Shortest interatomic distance of Ag (fcc) as a function of pressure

Sought here is the pressure at which Ag (fcc) attains a shortest interatomic distance of 2.722 Å, within 0.008 Å, as calculated with PBEsol in the unnamed code. Calculations can only be run at -2, -1, 0, 0.9, 2.1, 9, 15, 22.5 and 30 GPa.

The first run, at 15 GPa, gives 2.776 Å. Because pressure usually brings the atoms closer together, a value that is too high calls for a move toward 22.5 GPa. The run there gives 2.745 Å. From a linear estimate through the last two runs, the target lies at about 28.06 GPa. The closest setting, 30 GPa, gives 2.718 Å. The target of 2.722 Å is met within the tolerance, and no further runs are needed.